### Finding the biaxial strain in the (0001) plane that gives HfReSe2S2 (P-6m2) the strain normal to the plane I want

Which biaxial strain in the (0001) plane brings the strain normal to the plane of HfReSe2S2 (P-6m2) to -0.59 %, within 0.06 %, can be answered with PBE+D3(BJ) calculations in VASP 6.6.1, and that is what was done here. The calculations can only be done at -2.4, -1.2, +1.2 and +2.4 %, not at values in between.

A first calculation at +1.2 % comes out at -0.29 %. Because a crystal that is stretched in a plane usually gets thinner across it, a result that is too high points toward +2.4 %. Running that setting gives -0.61 %. That falls within the tolerance, so no further runs are needed. If the value is to be -0.59 % exactly, interpolation between the runs gives about +2.32 %.